A value of the pressure is sought for which MoSnO4F2 (Pmmm) has a lattice parameter a of 3.7781 Å, within 0.0020 Å. The lattice parameter a is calculated with PET-MAD-S 1.6 using UPET. Only the settings 0, 2, 4 and 6 GPa can be used for runs.

A first calculation is made at 2 GPa, with the result 3.7894 Å. Because pressure usually shortens the lattice parameters, a value that is too high indicates on which side the search should continue. Accordingly, 6 GPa is tried next, and 3.7686 Å is obtained. From a straight line through the two latest points, the target is expected at about 4.2 GPa. A run at 4 GPa, the nearest possible setting, gives 3.7788 Å. With this result inside the tolerance, the search is complete after three runs.

In the table below, each run is given in the order in which it was performed.

| pressure (GPa) | a (Å) |
|---|---|
| 2 | 3.7894 |
| 6 | 3.7686 |
| 4 | 3.7788 |